The aim is the pressure at which CuBSe2 (I-42d) has a lattice parameter c of 9.465 Å, within 0.020 Å. Runs with PBEsol in VASP 6.6.1 are used to find it. The available settings are limited to 0, 3, 6 and 12 GPa.

The first run, at 0 GPa, gives 9.647 Å. It is known that pressure usually shortens the lattice parameters. The value so far being too high, 6 GPa was chosen next and gave 9.454 Å. This lies within the tolerance of the target, so the search ends. Exactly 9.465 Å would follow at about 5.66 GPa, by interpolation between the runs.